We seek, among 9 crystals that contain sodium, a crystal whose heat capacity at 300 K is 25.1 J/(K·mol of atoms) to within 0.2 J/(K·mol of atoms). Each candidate is calculated in turn using PET-OMAD-S in UPET.

The table lists the mean nearest-neighbour distance of every candidate, taken from earlier calculations.

| candidate | structure | mean nearest-neighbour distance (Å) |
|---|---|---|
| Na2HgO2 | I4/mmm | 2.12 |
| Na3ScIn2S6 | C2/m | 2.67 |
| NaNbO3 | R-3 | 1.99 |
| NaScSe2 | R-3m | 2.77 |
| Na2Se | antifluorite | 2.94 |
| NaNO3 | R-3c | 1.49 |
| NaAu2 | cubic Laves | 2.91 |
| Na4ICl3 | Pm-3m | 2.94 |
| NaLiSe | half-Heusler | 2.79 |

The choice is guided by a trend seen in earlier results for crystals that contain sodium: a larger mean nearest-neighbour distance mostly comes with a higher heat capacity at 300 K.

Start with Na2HgO2. The result is 22.5 J/(K·mol of atoms).

The result falls short of the target. We therefore choose Na3ScIn2S6, whose mean nearest-neighbour distance is larger (2.67 Å), and obtain 23.9 J/(K·mol of atoms).

The result is below target, so a larger mean nearest-neighbour distance is called for. NaAu2 has 2.91 Å and comes out at 24.8 J/(K·mol of atoms).

This is too low, so a crystal with a larger mean nearest-neighbour distance is tried next: Na2Se, whose mean nearest-neighbour distance is 2.94 Å. It gives 25.0 J/(K·mol of atoms).

Since this agrees with the target 25.1 J/(K·mol of atoms), the crystal sought has been found.